For WMoTe3S (P3m1), we search for the strain along [1-100] under uniaxial stress that brings the maximum zone-centre phonon frequency without LO shift to 372 cm⁻¹. A result within 1 cm⁻¹ counts as a match. The method is rVV10, and the program is the unnamed code. Only the following settings are possible for the runs: -2.4, -1.2, 0, +1.2 and +2.4 %.

The first result, at 0 %, is 375 cm⁻¹. That is too high. To find out which way to go, we make a second run at -2.4 %. The result is 380 cm⁻¹. A linear estimate from the last two runs gives about +1.4 %. The closest setting we have is +1.2 %. The run there gives 372 cm⁻¹. This is within the tolerance, and the search is finished.